The task here is to find the pressure at which Zn2SeS (R3m) has a mean nearest-neighbour distance of 2.3511 Å, allowing 0.0020 Å either way. The calculations use PET-MAD-S 1.6 in UPET. For this question, I am limited to 0, 1.5, 3 and 4.5 GPa.

I start with a run at 0 GPa and obtain 2.3662 Å.

My result is too high at this point. Since pressure usually brings the atoms closer together, the next setting should be 3 GPa. It gives 2.3348 Å.

A straight line through the last two runs reaches the target at about 1.4 GPa. The nearest setting available is 1.5 GPa, which gives 2.3498 Å.

At 1.5 GPa the value is 2.3498 Å, which meets the target of 2.3511 Å. This took three runs.